This search asks which biaxial strain in the (001) plane gives TaIrTe4 (Pmn2_1) a volume per atom of 25.21 Å³, to within 0.06 Å³. Each step is a MACE-MPA-0+D3(BJ) calculation in MACE. Each candidate setting must come from this list: -2, -1, 0, +1 and +2 %.

The search opens at 0 % with a result of 25.76 Å³.
The current value is too high. It is known that stretching a crystal usually gives it more volume, so the search shifts to -1 % and finds 25.48 Å³.
A linear estimate places the target around -2.0 %. We take the nearest setting, -2 %, and obtain 25.20 Å³.
This one is within the tolerance, and the search finishes.